We want the pressure that brings the maximum zone-centre phonon frequency without LO shift of SiGe (P3m1) to 434.18 cm⁻¹, give or take 1.00 cm⁻¹. Calculations with r2SCAN, run in the unnamed plane-wave code, are used to find it. Worth bearing in mind that runs are limited to 0, 1.5, 3, 4.5 and 6 GPa.

A first calculation at 0 GPa comes out at 414.80 cm⁻¹. As the opening run used the end-most setting and the result was too low, the search can only go one way from here. 1.5 GPa gave 421.85 cm⁻¹.

Drawing a straight line through the last two points puts the target near 4.1 GPa. We run the nearest available setting, 4.5 GPa, and get 434.87 cm⁻¹. That is near enough to 434.18 cm⁻¹. Search finished after three runs.